For LiAg3O2 (Ibam), the biaxial strain in the (001) plane is varied until the density is 6.835 g/cm³ within 0.010 g/cm³. Each run is a PBE calculation in VASP 6.6.1. The settings open to us are limited to -1, 0, +1 and +2 %.

The first run, at +2 %, gives 6.736 g/cm³.

Stretching a crystal usually lowers its density. With the current value too low, that points to +1 %, which gives 6.830 g/cm³. Close enough to 6.835 g/cm³, and the search stops here.